# Biaxial strain in the (0001) plane needed for a chosen minimum direct gap in Li2TaNbO6 (R3)

We look for the biaxial strain in the (0001) plane at which Li2TaNbO6 (R3) has a minimum direct gap of 5.04 eV. A deviation of up to 0.01 eV is accepted. Each run is an HSE06 calculation with VASP 6.6.1. The geometries come from an earlier relaxation with PBE. Runs can be done at -2.4, -1.2, 0, +1.2 and +2.4 % and nowhere else. Any answer has to come from one of these settings.

The first run, at -1.2 %, gives 5.08 eV.

The value is above the target. To find the direction, a second run is made at -2.4 %. The result is 5.11 eV.

A straight line through the last two points hits the target near +0.4 %. Running at 0 %, the closest setting, gives 5.04 eV.

That is close enough to 5.04 eV. We stop after three runs.